Which of these 9 point defects in crystals that contain arsenic has a defect formation energy of 1.7 eV? We accept anything within 0.1 eV and check candidates one by one with PBE calculations in GPAW.

We start from what earlier calculations tell us about the maximum shift of a host atom of each candidate:

```
candidate	crystal structure	defect	max. shift of a host atom (Å)
BeGeAsP	Pm	P vacancy (next to 3 Be and 1 Ge), cell of 31 atoms	0.514
AlInAs2	P-4m2	Li interstitial, cell of 33 atoms	0.065
Ga3AlAs4	Cm	As interstitial, cell of 33 atoms	1.254
GeAsSe	–	Ge-on-As antisite, sheet, cell of 24 atoms	0.274
GaInAs2	P3m1	As vacancy (next to 4 In), cell of 31 atoms	0.623
AlAs	wurtzite	Cu interstitial, cell of 37 atoms	0.056
AlGa2As3	Pm	Ga-on-Al antisite (site 2 of 2), cell of 24 atoms	0.013
As	R-3m	As interstitial, cell of 33 atoms	1.417
Ga5In2As7	Cm	In vacancy (site 2 of 2), cell of 27 atoms	0.401
```

For point defects in crystals that contain arsenic, earlier results suggest that a larger maximum shift of a host atom mostly goes with a higher defect formation energy. That tells us which candidate to try.

Our first choice is the P vacancy in BeGeAsP, and we get 1.9 eV. The result exceeds the target, so a smaller maximum shift of a host atom is needed. The In vacancy in Ga5In2As7 has 0.401 Å and gives 3.0 eV. That went the wrong way: the In vacancy in Ga5In2As7 took us away from the target. The maximum shift of a host atom is only a rough guide. To bring the value down, a crystal with a smaller maximum shift of a host atom is chosen. This is the Cu interstitial in AlAs (0.056 Å), which gives 1.8 eV. So this crystal is the one we wanted, and we are done.